**Picking out a crystal with the right elastic constant C11 from crystals that contain zinc**

The task is to pick, from 13 crystals that contain zinc, a crystal whose elastic constant C11 is 84.27 GPa, give or take 4.00 GPa. Each candidate is calculated in turn with PET-OMat-S, using UPET. Here are the candidates together with their volumes per atom, taken from earlier calculations.

| candidate | structure | volume per atom (Å³) |
|---|---|---|
| Zn7Se3S4 | R3m | 21.646 |
| MnZn2Au | P4/mmm | 14.925 |
| Mn2ZnAg | P4/mmm | 15.118 |
| ZnBeS2 | P-4m2 | 17.195 |
| Zn3Te2S | P3m1 | 26.360 |
| Mg2ZnTe2S | P3m1 | 29.279 |
| MgZn3Se4 | P3m1 | 24.445 |
| NbZn2Ni9 | P4/mmm | 11.697 |
| MgZnPbSe3 | P3m1 | 29.602 |
| ZnCuP | half-Heusler | 15.221 |
| Zn2CdSeS2 | I-4m2 | 23.232 |
| ZnCdC2S6 | R-3 | 19.234 |
| Mg3ZnSe4 | P-43m | 26.133 |

Among crystals that contain zinc, a larger volume per atom mostly goes together with a lower elastic constant C11, as earlier results show. This gives us a useful hint for choosing the next candidate.

We start with NbZn2Ni9, whose elastic constant C11 comes out as 249.74 GPa. To bring the value down, a crystal with a larger volume per atom is needed. MgZnPbSe3, with a volume per atom of 29.602 Å³, gives 46.30 GPa. A linear estimate from the last two results suggests a volume per atom of about 26.260 Å³. Among the crystals still left, Zn3Te2S is nearest, at 26.360 Å³. Its result is 84.68 GPa. Because this result is within the tolerance, this crystal is the one we were looking for.